**Finding the thickness of a film with (11-20) faces that gives AsP (R3m) its wanted surface energy**

This search asks at which thickness of a film with (11-20) faces AsP (R3m) reaches a surface energy of 0.72 J/m², within 0.01 J/m². GPAW with PBEsol supplies the values. The available runs use 5.4, 10.9, 16.3 and 21.8 Å, and nothing lies in between.

The search begins at 5.4 Å, which gives 0.66 J/m². The search starts at the end of the available range, but the value there is too low. As a result, every remaining candidate lies on one side, and 10.9 Å comes next. It yields 0.72 J/m². This lies within the tolerance, so the search stops after two runs.